## A target density among crystals that contain vanadium

Candidates: 14 crystals that contain vanadium. Target density: 4.60 g/cm³, within 0.20 g/cm³. Method: PBE+D3(BJ) in the unnamed plane-wave code, one candidate at a time.

The mean atomic mass of all candidates is already at hand:

\begin{tabular}{lrr}
\hline
candidate & structure & mean atomic mass (u) \\
\hline
VS2 & R-3m & 38 \\
VPtSe3S & P3m1 & 86 \\
TiVZn6 & P4/mmm & 61 \\
VFeSe2S2 & P-6m2 & 55 \\
ZrHf2VTe8 & P-3m1 & 127 \\
VClO & Pmmn & 34 \\
TaVS5 & Pmm2 & 56 \\
VPt3Se7S & P3m1 & 102 \\
VMoS4 & P-3m1 & 46 \\
Nb3VS8 & Pmm2 & 49 \\
VW3Te4S4 & Pm & 103 \\
VGaTe4 & P2/m & 105 \\
VAsSe2S2 & P3m1 & 58 \\
V2TeS3 & P3m1 & 54 \\
\hline
\end{tabular}

Earlier results cover crystals that contain vanadium. In these, the density is mostly higher where the mean atomic mass is higher. The search uses this as a guide. VGaTe4 is calculated first. It gives 6.83 g/cm³. That is too high. The next candidate has a lower mean atomic mass: TiVZn6, at 61 u. It gives 7.39 g/cm³. Against expectation, TiVZn6 moved the result away from the target. The mean atomic mass does not explain everything. To come down, the search turns to a lower mean atomic mass: VClO (mean atomic mass 34 u) yields 3.51 g/cm³. The result is too low. Next is V2TeS3, with a higher mean atomic mass (54 u). It gives 4.97 g/cm³. By a linear estimate, the target lies near a mean atomic mass of 49 u. The next candidate is Nb3VS8 (49 u), the closest left. It gives 4.44 g/cm³. This crystal meets the target of 4.60 g/cm³. The search stops.